At what biaxial strain in the (100) plane does the mean nearest-neighbour distance of PtSnS4 (P2/m) come to 2.433 Å, within 0.001 Å? This is settled by calculations with UPET using PET-OMat-S+D3(BJ). Only the settings -1, -0.5, 0, +0.5 and +1 % are accessible to the calculations, which restricts the comparison to these points.

The opening run is made at 0 % and returns 2.426 Å. The result so far was too low, and since stretching a crystal usually moves its atoms apart, the next run used +0.5 %, which gave 2.429 Å. Drawing a straight line through the last two points suggests roughly +1.17 %, so the run is made at the nearest setting, +1 %, which yields 2.433 Å. As this result falls within the tolerance around the target of 2.433 Å, the search stopped at this point.